Among 8 crystals of space group Fdd2, one with an effective electron mass of 0.917 mₑ is sought. The tolerance is 0.040 mₑ. Calculations run one by one with VASP 6.6.1 and PBEsol. Earlier calculations provide the band gap for all candidates. The table gives them.

| candidate | band gap (eV) |
|---|---|
| LiAgH4N2 | 2.708 |
| SnSe2 | 0.990 |
| In2O3 | 0.558 |
| Mn3O4 | 0.675 |
| AlGaInAs3 | 0.494 |
| As2O3 | 3.495 |
| ZnPCN | 1.551 |
| NaLiH4N2 | 2.181 |

This search draws on earlier results for crystals of space group Fdd2. In those, the effective electron mass was mostly larger when the band gap was larger. The next candidate is chosen accordingly.

The first candidate is In2O3. Its effective electron mass comes out as 0.143 mₑ.

The value is too low. The search moves to a larger band gap. For NaLiH4N2, with 2.181 eV, the result is 0.447 mₑ.

This is below the target. The next candidate should have a larger band gap. The choice is As2O3 (3.495 eV), which gives 1.157 mₑ.

If the last two results are joined by a straight line, the target corresponds to a band gap of roughly 3.051 eV. Among those not yet calculated, LiAgH4N2 (2.708 eV) is nearest, and the result is 0.748 mₑ.

The search ends without a match. The results so far and the rule that guided the search place the wanted band gap between 2.708 eV and 3.495 eV. No untried candidate has a band gap in that range. The closest result was that of LiAgH4N2, at 0.748 mₑ.